The question here was which of the 9 crystals of space group I4mm reaches a density of states near the Fermi level of 0.533 states/eV per atom to within 0.020 states/eV per atom. I used RPBE in SIESTA and calculated the candidates one after the other. The crystal structures used here had already been relaxed with PBEsol.

For every candidate the mean atomic mass was known beforehand, as shown in the table.

| candidate | mean atomic mass (u) |
|---|---|
| ZrTiVN3 | 39 |
| ZrHfAl6 | 54 |
| KLaIrO4 | 62 |
| ZrTiMoN3 | 46 |
| ZrHfIn6 | 120 |
| CdSnPbSe3 | 113 |
| CdSnPbTe3 | 137 |
| HfTiNbN3 | 60 |
| ZrHfTiN3 | 60 |

I chose the next candidate based on earlier results for crystals of space group I4mm, where a higher mean atomic mass usually comes with a lower density of states near the Fermi level.

The search started with ZrTiMoN3, whose density of states near the Fermi level turned out to be 0.493 states/eV per atom. This was too low, so I chose a crystal with a lower mean atomic mass next: ZrTiVN3, whose mean atomic mass is 39 u. It gave 0.547 states/eV per atom. That meets the target of 0.533 states/eV per atom within the tolerance, so this is the crystal I wanted, found after two runs.